Among 14 crystals that contain aluminium, one with a volume per atom of 11.00 Å³, within 0.60 Å³, is sought. Candidates are calculated one at a time with PBE in VASP 6.6.1.

Known values of mean atomic mass for the candidates:

| candidate | mean atomic mass (u) |
|---|---|
| Al3Si2I (R3m) | 44.00 |
| ZrAl3B3N (P6/mmm) | 27.33 |
| Al3InAs4 (P-4m2) | 61.93 |
| AlC (CsCl type) | 19.50 |
| NbAl6W (Fm-3m) | 54.83 |
| KAl3 (Cu3Au type) | 30.01 |
| Al5As (P-62m) | 34.97 |
| Y5AlN6 (Pmmm) | 46.30 |
| Al3FeCo2 (P4/mmm) | 42.44 |
| AlH4 (Im-3m) | 6.20 |
| Al2BC3 (P-6m2) | 16.80 |
| AlGa2N3 (P1) | 34.74 |
| Al4RuGe (I4/mmm) | 46.94 |
| Al4Ru3 (R-3m) | 58.73 |

Among crystals that contain aluminium, a higher mean atomic mass mostly goes with a larger volume per atom, according to earlier results. The search uses this.

For NbAl6W, the first candidate, the volume per atom is 32.24 Å³.

This is more than the target, which points toward a lower mean atomic mass. AlH4, with 6.20 u, gives 7.11 Å³.

A straight line through the last two results puts the target at a mean atomic mass of about 13.73 u. Of the crystals left, Al2BC3 comes nearest (16.80 u), and it gives 10.56 Å³.

That meets the target of 11.00 Å³, and the search stops after three runs.